## The effective hole mass across crystals that contain oxygen and how to hit a target

The aim here is to find, among 11 crystals that contain oxygen, one with an effective hole mass of 2.0 mₑ to within 0.1 mₑ. Each candidate is calculated in turn using mBJ in VASP. The geometries were taken from an earlier relaxation carried out with r2SCAN. The band gap of every candidate is already known from earlier calculations. The table below collects these values.

| candidate | band gap (eV) |
|---|---|
| BaHfGa2O6 (P4/mmm) | 3.030 |
| ZrHfO4 (Pc) | 4.999 |
| CaAlSbO (P6_3mc) | 1.919 |
| LuHfNO2 (Pmma) | 2.558 |
| Al3GaO6 (Cm) | 5.786 |
| SiSn3O8 (Immm) | 3.320 |
| Si2CO6 (C2) | 8.759 |
| Ca2ZrHfO6 (Fm-3m) | 4.624 |
| YAl2BiO6 (P-3m1) | 3.224 |
| MgZn5Cd2O8 (Pm) | 2.163 |
| Sr2ZrHfO6 (Fm-3m) | 4.715 |

Looking at earlier results for crystals that contain oxygen, a larger band gap usually comes with a larger effective hole mass. The search makes use of this.

1. Starting with CaAlSbO, the calculation gives 0.3 mₑ.
2. With the result below the target, we try Sr2ZrHfO6, whose band gap of 4.715 eV is larger. Its result is 1.5 mₑ.
3. A straight line through the last two results puts the target at a band gap of about 5.880 eV. Of the remaining candidates, Al3GaO6 (5.786 eV) comes closest, and it gives 4.2 mₑ.
4. A linear estimate through the two most recent results gives a band gap of about 4.913 eV. Of the candidates still available, ZrHfO4 lies nearest at 4.999 eV, and its result is 2.1 mₑ.

It therefore matches the target of 2.0 mₑ, and the search is complete.